For SrW2O6 (C2/m), the biaxial strain in the (001) plane is sought at which the volume per atom comes to 13.742 Å³, with a tolerance of 0.010 Å³. Each run uses HISS+SOC as implemented in the unnamed code. The available runs are restricted to the settings -1.5, -1, -0.5 and 0 %.

The search starts at 0 %, where the result is 13.827 Å³. The last value was too high. Because stretching a crystal usually gives it more volume, the search continued at −0.5 %, where the value is 13.742 Å³. This lies within the tolerance, and the search is complete after two runs.